Which of 14 crystals of space group Amm2 that contain carbon has a mean nearest-neighbour distance of 1.8449 Å, within 0.0200 Å, is settled here by calculating the candidates one after another with PBE in SIESTA 5.4.2.

Each candidate's mean atomic mass is known in advance, as the following table shows.

| candidate | mean atomic mass (u) |
|---|---|
| Hf2Si2Ge3C | 80.4 |
| RbIn3C5 | 54.4 |
| RbAl3C5 | 25.2 |
| Nb2Si2Ge3C | 59.0 |
| RbB3C5 | 19.8 |
| YNiC2 | 42.9 |
| YIrC2 | 76.3 |
| Hf3Nb5C5N3 | 68.9 |
| YCoC2 | 43.0 |
| Hf3Nb5C2N6 | 69.3 |
| RbP3C5 | 26.5 |
| Ta2CS | 101.5 |
| Ta2NbCN2 | 82.5 |
| RbGa3C5 | 39.4 |

As earlier results for crystals of space group Amm2 that contain carbon show, those with a higher mean atomic mass tend to have a larger mean nearest-neighbour distance, which serves as a guide in choosing candidates.

For Hf3Nb5C5N3, the first candidate, the mean nearest-neighbour distance comes out as 2.2327 Å. The result is too high, so the next candidate should have a lower mean atomic mass: RbB3C5, at 19.8 u, which gives 1.6708 Å. From a straight line through the last two points, a mean atomic mass of about 35.0 u should meet the target. The nearest candidate left is RbGa3C5, at 39.4 u, giving 1.8155 Å. The last two results, joined by a straight line, point to a mean atomic mass of about 43.4 u. With 43.0 u, YCoC2 comes closest of the remaining candidates. Its result is 1.8446 Å. Since the result is close enough to the target of 1.8449 Å, this is the crystal sought, found after four runs.